The pressure at which the volume per atom of AlB2P3 (Cmcm) equals 13.115 Å³ within 0.200 Å³ is sought. Calculations are carried out with rev-vdW-DF2 in VASP. The available settings are limited to 0, 2, 4 and 8 GPa, and no runs are possible at other values.

Starting at 0 GPa, the first result is 17.424 Å³. So far the result is too high. It is known that pressure lowers the volume per atom. The search is therefore moved to 2 GPa, and 16.183 Å³ is obtained. A linear estimate places the target at about 6.9 GPa. Since 8 GPa is the nearest setting available, the next run is made there, with a result of 12.976 Å³. With this result inside the tolerance, the search is complete after three runs.

The runs described in this section are collected below in the sequence in which they were made.

| pressure (GPa) | volume per atom (Å³) |
|---|---|
| 0 | 17.424 |
| 2 | 16.183 |
| 8 | 12.976 |